For SiO2 (P3_221), we need the pressure at which its maximum zone-centre phonon frequency without LO shift comes to 1123.66 cm⁻¹ within 0.80 cm⁻¹. We find it with PBEsol runs in VASP 6.6.1. Any run has to use one of 0, 1.5, 3 and 6 GPa.

First, at 0 GPa: 1140.20 cm⁻¹. Starting from an extreme setting left just one direction open once the first value proved too high. Next in line is 3 GPa, which yields 1127.73 cm⁻¹.

The direction was right, so we push on to 6 GPa, which gives 1123.23 cm⁻¹. This lies within the tolerance of the target, so the search ends after three runs.